# Finding the strain along [0001] under uniaxial stress that gives CdHgAsBr (R3m) a chosen mean nearest-neighbour distance

For CdHgAsBr (R3m), we search for the strain along [0001] under uniaxial stress that gives a mean nearest-neighbour distance of 2.6342 Å within 0.0008 Å. The calculations use PBEsol in Quantum ESPRESSO. Only the settings -3.6, -2.4, -1.2 and 0 % are open to calculation.

At -1.2 %, the first run yields 2.6282 Å. So far the result is too low, and stretching a crystal usually moves its atoms apart. The search therefore continues with 0 % and obtains 2.6343 Å. This lies within the tolerance of the target, so the search ends. The runs, interpolated, give about -0.02 % for exactly 2.6342 Å.